Goal: find the shear strain between [010] and [100] at which Na2MnSnTe4 (Cm) has a mean nearest-neighbour distance of 2.9464 Å, within 0.0010 Å. We use MACE-MPA-0 calculations in MACE. Values are available at 0, +1.8, +3.6 and +5.4 %. Other settings have no entries.

The first run, at +5.4 %, gives 2.9402 Å.

The first run used a setting at one end of the range. Its result was too low. Only settings on one side are left. The next run uses +1.8 % and gives 2.9543 Å.

Drawing a straight line through the last two results puts the target near +3.8 %. The closest setting we can use is +3.6 %. The result is 2.9468 Å.

The result is within the tolerance, so no further run is needed.